The aim is a crystal among 10 crystals of space group C2/m whose shear modulus is 130 GPa, within 5 GPa. The shear modulus is obtained with PET-MAD-S 1.6 in UPET for one candidate after another. The following values of mean nearest-neighbour distance come from earlier calculations on the candidates.

| candidate | mean nearest-neighbour distance (Å) |
|---|---|
| Hf2V2CN3 | 2.0986 |
| Ti2NbVN4 | 2.0850 |
| CuAu3Sn4 | 2.7302 |
| Cd2As2O7 | 1.7819 |
| Y2Sc3AlN6 | 2.2163 |
| Sn6Te2SeS3 | 2.8791 |
| Pb6TeSe2S3 | 2.9343 |
| Zr2Ti2NbN5 | 2.1464 |
| Ca4ScNbSe8 | 2.6755 |
| Ti2WSnS8 | 2.4301 |

For crystals of space group C2/m, earlier results link the mean nearest-neighbour distance to the shear modulus: where the mean nearest-neighbour distance is larger, the shear modulus is mostly lower. The choice of candidates follows this.

1. For Ti2NbVN4, the first candidate, the shear modulus comes out as 142 GPa.
2. Too high, so the search moves to a larger mean nearest-neighbour distance. Zr2Ti2NbN5, with 2.1464 Å, gives 132 GPa.

This is the crystal that was looked for, and the search ends.